**Biaxial strain in the (0001) plane and the minimum direct gap of Ge3N4 (P31c)**

Search for the biaxial strain in the (0001) plane that brings the minimum direct gap of Ge3N4 (P31c) to 2.341 eV, within 0.030 eV. The values are calculated with PBEsol in the unnamed plane-wave code. Runs can be made only at -2.4, -1.6, -0.8 and 0 %. Settings in between cannot be run.

Start at 0 %. Result: 2.233 eV.

A value that is too low at an end setting leaves one direction open. The search takes that direction. -0.8 % gives 2.402 eV.

No setting reaches 2.341 eV within the tolerance. The two neighbouring settings -0.8 % and 0 % give results on either side of it. Of these, -0.8 % is closer, with 2.402 eV. Drawing a straight line between the results gives roughly -0.51 %.